Question: which of 13 crystals of space group P2/m reaches a density of 5.90 g/cm³, within 0.30 g/cm³? Candidates are taken one by one and calculated with PET-OMat-S in UPET. Each candidate's mean atomic mass is known beforehand:

```
candidate,mean atomic mass (u)
NiRu,79.9
ZrSi2GeO8,29.0
TaNb2C3,67.1
HfV3O8,38.3
MgZnC2N4,21.2
MnGaS2I,63.1
Fe2CoPd,69.3
WMoN,97.9
CrAgSnS4,58.1
NiIrRu2Si8,56.5
Sc2AlGaN4,30.3
Sc7GaN8,31.0
WTeO6,50.9
```

Among crystals of space group P2/m, a higher mean atomic mass has mostly gone with a higher density in earlier results. The search uses this to pick candidates.

For MgZnC2N4, the first candidate, the result is 3.17 g/cm³.

That is below the target, so the next candidate has a higher mean atomic mass: HfV3O8, at 38.3 u. It gives 5.82 g/cm³.

That matches the target 5.90 g/cm³ within the tolerance, and the search ends after two runs.